Among crystals of three elements, one with the right volume per atom

The goal is a crystal with a volume per atom of 11.82 Å³, within 0.60 Å³, from a pool of 14 crystals of three elements. Calculations with PBE, run in VASP, check the candidates one by one.

For each candidate, the table below gives its mean atomic mass, which is known beforehand.

```
candidate   structure  mean atomic mass (u)
SrCa4Co5       P2_1/m                    54
Zn7HgS8          P3m1                    57
Zn3Cd3As4       P-42m                    83
La2ZnPd        P4/mmm                   112
Zn5Ni8B4         Cmmm                    49
Hf3Ni2Ge3        Cmcm                   109
Ga8SbP7            Cm                    56
LuY3O6             Cm                    54
Rh6WMo          P-6m2                   112
GaIn5P6         P-4m2                    69
Rb2CoBi2         Cmcm                   130
Nb4C3N           Pmm2                    53
MgCu5O6            Cm                    37
Sc6Al16Co7      Fm-3m                    38
```

The search is guided by earlier results for crystals of three elements, in which a higher mean atomic mass usually came with a larger volume per atom.

We begin with Zn3Cd3As4. Its volume per atom comes out as 23.99 Å³. That is too high, so the next candidate should have a lower mean atomic mass: MgCu5O6, at 37 u. It gives 11.77 Å³. This is the crystal the search was looking for, found after two runs.